Searching crystals of space group P-6m2 for a target elastic constant C33

The question here is which of 8 crystals of space group P-6m2 has an elastic constant C33 of 93.1 GPa, within 8.0 GPa. The elastic constant C33 is calculated with MACE-MPA-0 in MACE 0.3.16, one candidate at a time.

The table below lists the volume per atom of each candidate, taken from earlier calculations.

| candidate | volume per atom (Å³) |
|---|---|
| CaCdAsBr | 31.2 |
| Ti12TlCd2Sn | 18.0 |
| TbInAs | 24.2 |
| Ta6AlSiC4 | 12.9 |
| CuAuSn2 | 21.6 |
| HfTiWC | 15.0 |
| Y2MnCrO6 | 13.0 |
| Li6CS | 12.1 |

For crystals of space group P-6m2, earlier results suggest that a larger volume per atom usually comes with a lower elastic constant C33, and the search follows this. First we calculate CuAuSn2, which gives 118.4 GPa. The value is too high, which points to a larger volume per atom. The next choice, TbInAs at 24.2 Å³, yields 94.7 GPa. The search therefore ends with this crystal.